Calculations with SevenNet-l3i5 in SevenNet are carried out at several settings of biaxial strain in the (100) plane in order to determine where the volume per atom of TaNbO4 (P2_1/c) reaches 12.422 Å³, within 0.020 Å³. The set of admissible settings is restricted to 0, +1.2, +2.4 and +3.6 %.

A first calculation is carried out at 0 %. It gives 12.179 Å³. With the value too low, the relation that stretching a crystal usually gives it more volume determines the side on which to continue. The run at +2.4 % returns 12.422 Å³. The deviation from 12.422 Å³ is within the tolerance. The search is therefore complete after two runs.